Finding a crystal with the right lattice parameter b among crystals of space group Pbcn

We have 10 crystals of space group Pbcn and want the one whose lattice parameter b is 5.48 Å, within 0.03 Å. Each candidate gets its own PET-OMAD-S calculation in UPET 0.3.1, one after another. We already know the mean atomic mass of all the candidates:

```
candidate,mean atomic mass (u)
CaCl2,36.99
MgH2,8.77
GeO2,34.88
NbO2,41.63
V2C,37.96
TiO2,26.62
HfO2,70.16
In2O3,55.53
SnO2,50.24
W2C,126.56
```

Earlier results for crystals of space group Pbcn show that a higher mean atomic mass mostly goes with a larger lattice parameter b, and we use that to pick the next candidate.

Beginning with SnO2, we get a lattice parameter b of 5.75 Å. The result is too high, so a crystal with a lower mean atomic mass comes next: CaCl2, with a mean atomic mass of 36.99 u. It gives 7.57 Å. For CaCl2 the rule of thumb fails, and the result drifts away from the target. So the mean atomic mass isn't everything, and we carry on. We're above the target, so we pick MgH2, whose mean atomic mass of 8.77 u is lower. That gives 5.39 Å. The value is too low. The next choice is therefore TiO2, which has a higher mean atomic mass of 26.62 u, and its result is 5.49 Å. That settles it: this crystal is the one we were looking for.